**Protocol: finding a chosen minimum direct gap within a set of crystals of space group Cmcm**

Target: a minimum direct gap of 0.56 eV, within 0.10 eV, among 8 crystals of space group Cmcm. Method: r2SCAN in VASP, one candidate per run. Before these calculations, the crystal structures had been relaxed with PBEsol. Known values of the mean atomic mass for the candidates are as follows.

| candidate | mean atomic mass (u) |
|---|---|
| SrZrO3 | 45 |
| NaBF4 | 18 |
| AgNbO3 | 50 |
| Al2SnO5 | 32 |
| Na2SnO3 | 35 |
| CdBiClO2 | 78 |
| SnS | 75 |
| Ge | 73 |

For crystals of space group Cmcm, earlier results suggest that the mean atomic mass and the minimum direct gap mostly move in opposite directions. Candidates with a higher mean atomic mass are therefore expected to have a smaller minimum direct gap.

Candidate 1 is Al2SnO5, giving 4.00 eV. Because the last result exceeds the target, AgNbO3 is taken next for its higher mean atomic mass of 50 u. Its result is 1.16 eV. The value is too high. We move to a higher mean atomic mass and take Ge (73 u), which gives 0.52 eV. That is within the tolerance, so this is the crystal the search was meant to find.